### Finding the biaxial strain in the (0001) plane that gives ZnS (wurtzite) the wanted volume per atom

I am searching for the biaxial strain in the (0001) plane that brings the volume per atom of ZnS (wurtzite) to 19.761 Å³, within 0.030 Å³. Each run is a PBEsol calculation in Quantum ESPRESSO 7.5. Runs are possible at 0, +0.75, +1.5 and +2.25 % and at no other setting.

First setting tried: 0 %. Result: 19.169 Å³.

So far the result is too low. I know that stretching a crystal usually gives it more volume, so the next setting to try was +1.5 %. It gave 19.566 Å³.

The last two runs, joined by a straight line, point to about +2.24 %. The closest I can take is +2.25 %, which gives 19.766 Å³.

Close enough to 19.761 Å³. Search done.